# Screening crystals that contain caesium for a target band gap

We go through 12 crystals that contain caesium one at a time, computing the band gap with MS2 in VASP, until one lands within 0.20 eV of 6.15 eV. The structures come from an earlier relaxation with PBEsol, a different method from the one used here.

The table below gives the mean atomic mass, known in advance, for each candidate.

```
candidate     structure  mean atomic mass (u)
CsRbSnF6          P-3m1                 50.12
CsPbBrCl2        Pmn2_1                 98.18
Cs2PbO3            Cmcm                 86.84
CsRbSnF6           P3m1                 50.12
CsKPbO3          P2_1/m                 71.20
CsPbCl3            Pnma                 89.29
Cs2Zn3GeAs4        C222                 83.43
Cs4Pb4Br11Cl         Pm                113.74
Cs2YAgCl6         Fm-3m                 67.53
Cs2PbI5Br          I4mm                131.94
CsBaInP2          P-4m2                 89.40
CsPbI2Br         P4/mmm                134.76
```

For crystals that contain caesium, earlier results link a higher mean atomic mass to a smaller band gap in most cases. That guides which candidate comes next.

1. We start with Cs2Zn3GeAs4 and get 0.00 eV.
2. Below target, so a lower mean atomic mass is next: CsRbSnF6 (P-3m1) (50.12 u) gives 6.03 eV.

This is the crystal we want, and the search ends.